**Finding the right biaxial strain in the (11-20) plane for a chosen onset of strong absorption in MoSe2 (P6_3/mmc)**

At which biaxial strain in the (11-20) plane does the onset of strong absorption of MoSe2 (P6_3/mmc) reach 2.07 eV, within 0.01 eV? Calculations with r2SCAN+D3(BJ) (shifted to the DSH gap) in VASP 6.6.1 can answer this. Runs were possible at a fixed set of settings only. These were 0, +0.8, +1.6 and +2.4 %.

The first run is at 0 %. It gives 2.13 eV. The first run sat at one end of the range of settings, and its value was too high. That leaves only settings on one side. The next run uses +0.8 %. It gives 2.10 eV.

Fitting a straight line to the last two runs gives about +1.60 %. So the next run is at +1.6 %. It gives 2.07 eV. This is close enough to the target of 2.07 eV. The search stops after three runs.

The table below lists every run described above, in the order they were made.

```json
[
  {"strain (%)": 0, "onset of absorption above 10 per μm (eV)": 2.13},
  {"strain (%)": 0.8, "onset of absorption above 10 per μm (eV)": 2.10},
  {"strain (%)": 1.6, "onset of absorption above 10 per μm (eV)": 2.07}
]
```